**Search among crystals that contain thallium for a chosen mean nearest-neighbour distance**

The target is a mean nearest-neighbour distance of 2.8454 Å, with a tolerance of 0.0400 Å. The candidates are 10 crystals that contain thallium. The mean nearest-neighbour distance comes from PET-OMat-S calculations in UPET 0.3.1, one crystal at a time.

Each candidate is listed below with its mean atomic mass, which is already known.

| candidate | structure | mean atomic mass (u) |
|---|---|---|
| MgScTlAg | F-43m | 95 |
| TlFeAg2S4 | I-4 | 76 |
| TlCu4S3 | P4/mmm | 69 |
| KTlI2 | P4/mmm | 124 |
| TiTl2AgF6 | Fm-3m | 68 |
| TlSe | CsCl type | 142 |
| Li2TlAg | Heusler | 82 |
| Tl3Fe | P4_2/mnm | 167 |
| Tl3AsSe3 | R3m | 132 |
| TlBiS2 | R-3m | 119 |

Among crystals that contain thallium, those with a higher mean atomic mass mostly have a larger mean nearest-neighbour distance. The search uses this as a guide.

Starting with KTlI2 gives 3.7354 Å. Too high. TiTl2AgF6 is chosen next for its lower mean atomic mass of 68 u. The result is 2.2620 Å. A linear estimate from the last two results gives a mean atomic mass of about 90 u. The closest remaining candidate is MgScTlAg, at 95 u. The result is 3.0114 Å. The last two points, joined by a straight line, reach the target near a mean atomic mass of 89 u. Li2TlAg is the nearest candidate left (82 u). It gives 2.8613 Å. The search ends with this crystal, after four runs. Its result is within the tolerance.